### A search among crystals of four elements for a wanted minimum direct gap

We seek, among 10 crystals of four elements, a crystal with a minimum direct gap of 2.465 eV. A deviation of 0.080 eV is accepted. Each candidate is calculated separately with RPBE, using GPAW 26.7.0. The crystal structures had been relaxed beforehand with LDA. The table gives the mean atomic mass of each candidate. These values are known in advance.

| candidate | structure | mean atomic mass (u) |
|---|---|---|
| Al2In2As3P | Pm | 67 |
| In7BAs2P6 | Pm | 72 |
| Sr2ZrTiO6 | P4mm | 41 |
| Os2P2NCl | Pc | 82 |
| ZrTiSn2O6 | P4mm | 47 |
| Zn5CdHg2Te8 | Pm | 116 |
| GaIn7As2P6 | Pm | 76 |
| ZrTiGe2O6 | P4mm | 38 |
| ScAl2BiO6 | I-42m | 40 |
| ZrTiPb2O6 | P4mm | 65 |

Earlier results suggest a rule that holds for crystals of four elements. Where the mean atomic mass is higher, the minimum direct gap is mostly smaller. We follow this rule in choosing candidates. We begin with ZrTiSn2O6. The result is 1.663 eV. The value is too low. A lower mean atomic mass is called for, so ZrTiGe2O6 comes next (38 u). The result is 2.430 eV. This is the crystal we were looking for.